### Searching among zirconium-doped crystals for a target substitution energy

Which of 15 zirconium-doped crystals has a substitution energy of 2.30 eV, within 0.10 eV? The substitution energy is calculated for one candidate at a time with r2SCAN in VASP. Values of the change in volume per atom are already available for all candidates from earlier calculations and are summarized in the following table.

| candidate | crystal structure | defect | change in volume (%) |
|---|---|---|---|
| Sr5Mg | R32 | Zr-doped, cell of 24 atoms | -4.034 |
| TiSi | Cmmm | Zr-doped, cell of 32 atoms | 1.748 |
| LaY3Se4 | Pm-3m | Zr-doped, cell of 32 atoms | -2.335 |
| YIr2 | cubic Laves | Zr-doped, cell of 24 atoms | -0.767 |
| TiMo | CsCl type | Zr-doped, cell of 32 atoms | 1.171 |
| LaYTa2O8 | C2 | Zr-doped, cell of 24 atoms | 0.865 |
| HfMoN2 | P-6m2 | Zr-doped, cell of 36 atoms | 0.251 |
| ScTaSiGeO8 | I-4m2 | Zr-doped, cell of 48 atoms | 1.411 |
| TaWMoP3 | P3m1 | Zr-doped, cell of 24 atoms | 1.286 |
| Hf3TiAl2C2 | P3m1 | Zr-doped, cell of 32 atoms | 1.324 |
| YScF6 | Fm-3m | Zr-doped, cell of 32 atoms | -1.062 |
| TiSb2 | I4/mcm | Zr-doped, cell of 24 atoms | 1.680 |
| Ta4NbN5 | P-6m2 | Zr-doped, cell of 40 atoms | 0.647 |
| Ta2O5 | Cmmm | Zr-doped, cell of 28 atoms | 1.598 |
| HfNbC2 | R-3m | Zr-doped, cell of 28 atoms | 1.096 |

The choice of the next candidate follows a tendency seen in earlier results for zirconium-doped crystals, where a larger change in volume per atom mostly goes with a lower substitution energy. A first calculation for Zr-doped Hf3TiAl2C2 yields -0.08 eV. The result lies below the target. Moving to a smaller change in volume per atom, we calculate Zr-doped LaY3Se4 (change in volume per atom -2.335 %) and find 1.72 eV. From the last two results, a linear estimate suggests a change in volume per atom of about -3.514 %. We therefore calculate Zr-doped Sr5Mg, whose change in volume per atom of -4.034 % is the closest left, and obtain 2.25 eV. This crystal is therefore the one that was sought, and the search ends after three runs.